Using PBE in CP2K, we calculate the minimum direct gap of 10 crystals that contain aluminium one by one until one comes within 0.200 eV of 5.303 eV. These calculations start from structures that had already been relaxed with PBEsol.

The table below gives the mean atomic mass of each candidate, which is known beforehand.

| candidate | structure | mean atomic mass (u) |
|---|---|---|
| KNa2AlF6 | Fm-3m | 22.6 |
| Al2InN3 | Cmc2_1 | 35.1 |
| YAlO3 | R32 | 32.8 |
| YScAlN3 | Amm2 | 33.8 |
| Al2CoO4 | spinel | 25.3 |
| NaLiAl2O4 | C2/m | 18.5 |
| ScAlBi2O6 | C2/m | 58.6 |
| YScAlN3 | Cm | 33.8 |
| YAl2InN4 | I-4 | 39.2 |
| Sc3AlO6 | Cm | 25.8 |

To choose among the candidates, we lean on earlier results for crystals that contain aluminium. In those, a higher mean atomic mass mostly came with a smaller minimum direct gap.

Starting with ScAlBi2O6, we get 1.811 eV.

Too low, so the next candidate should have a lower mean atomic mass. We take YAl2InN4 (39.2 u) and get 2.248 eV.

Since that falls short, we go for a lower mean atomic mass. KNa2AlF6, with a mean atomic mass of 22.6 u, gives 5.347 eV.

This crystal meets the target of 5.303 eV within the tolerance, and the search ends.